### Finding the right Fermi velocity among crystals of space group P6/mmm

Here the search runs over 8 crystals of space group P6/mmm: the aim is a Fermi velocity of 8.8 ×10⁵ m/s, within 0.2 ×10⁵ m/s, and each candidate is calculated on its own with r2SCAN+D3(BJ) in the unnamed code. Previous calculations supply the mean nearest-neighbour distance of all the candidates, gathered in the table below.

\begin{tabular}{lr}
\hline
candidate & mean nearest-neighbour distance (Å) \\
\hline
ScC2 & 1.88 \\
NbP2 & 2.52 \\
ThAg2 & 2.95 \\
NbC2 & 2.02 \\
NbB2 & 2.00 \\
ScP2 & 2.51 \\
NbAl2 & 2.64 \\
ScB2 & 2.04 \\
\hline
\end{tabular}

Among crystals of space group P6/mmm, a larger mean nearest-neighbour distance has usually gone together with a lower Fermi velocity. That pattern steers the search.

The search opens with ScB2, and the result is 6.3 ×10⁵ m/s. That is too low, so the next candidate should have a smaller mean nearest-neighbour distance: NbB2, with 2.00 Å. It gives 8.7 ×10⁵ m/s. With that result, the search has found its crystal, after two runs.